Which of 10 crystals that contain indium has an effective hole mass of 1.095 mₑ, within 0.070 mₑ? To find out, the effective hole mass is calculated for one candidate at a time with PBEsol in SIESTA. The minimum direct gap of every candidate is already known from earlier calculations, as the following table shows.

```
candidate	structure	minimum direct gap (eV)
YInO3	R3c	2.75
YSc3InN5	Cm	1.28
Li4InAg3S4	P-43m	1.09
LuGa2InO6	P-3m1	1.72
GaIn5P6	P3m1	0.42
Y2ScInN4	I-4m2	0.70
Sc2InBN4	Cm	1.01
AlInAu2S4	P222_1	0.87
ScInS3	Cm	1.04
Al7InN8	Cm	2.79
```

For crystals that contain indium, earlier results suggest that the minimum direct gap and the effective hole mass tend to rise together: a larger minimum direct gap mostly comes with a larger effective hole mass. This guides the choice of candidates.

For the first candidate, Y2ScInN4, the effective hole mass is found to be 0.408 mₑ. That result is too low, so a crystal with a larger minimum direct gap comes next: LuGa2InO6, whose minimum direct gap is 1.72 eV. It gives 2.207 mₑ. The linear estimate based on the two most recent results is a minimum direct gap of about 1.09 eV. Li4InAg3S4 comes closest among the remaining crystals, at 1.09 eV, and gives 1.260 mₑ. If the last two results are joined by a straight line, the target falls at a minimum direct gap of about 0.98 eV. The nearest candidate still available is Sc2InBN4, at 1.01 eV, with a result of 1.169 mₑ. That result is too high, so a crystal with a smaller minimum direct gap comes next: AlInAu2S4, whose minimum direct gap is 0.87 eV. It gives 1.045 mₑ. Because this result meets the target of 1.095 mₑ within the tolerance, this crystal is the one the search was after.